We want to find the biaxial strain in the (0001) plane at which SiGe (P-6m2) has a volume per atom of 21.492 Å³, allowing a tolerance of 0.090 Å³. The calculations use PBEsol in Quantum ESPRESSO. The available settings for this search are 0, +1.2, +2.4 and +3.6 %, so the answer has to be taken from these alone.

A first calculation at 0 % gives a value of 21.215 Å³. With the value too low, the choice of the next setting follows from the fact that stretching a crystal usually gives it more volume. Accordingly, +1.2 % is tried next, and it yields 21.655 Å³. No available setting meets the tolerance. The neighbouring settings 0 % and +1.2 % give results on either side of the target of 21.492 Å³, but neither is close enough. The closer of the two is +1.2 %, at 21.655 Å³. A straight line between the two results reaches the target at about +0.8 %.